### SnAs (rock salt): adjusting the pressure to reach a given volume per atom

Using GPAW and r2SCAN, we look for the pressure at which the calculated volume per atom of SnAs (rock salt) equals 23.4 Å³, allowing a deviation of 0.1 Å³. Keep in mind that runs are available only at 0, 1, 2, 3 and 4 GPa, so the answer has to be one of these values.

A first run at 0 GPa gives a value of 23.7 Å³. Our current result is too high, and we know that pressure lowers the volume per atom. This tells us which side of the range to search, and the next run, with 2 GPa, gives 23.1 Å³. A straight line through the last two runs reaches the target at about 1.0 GPa. The nearest available setting is 1 GPa, and it gives 23.4 Å³. The result is within the accepted tolerance, so we can stop.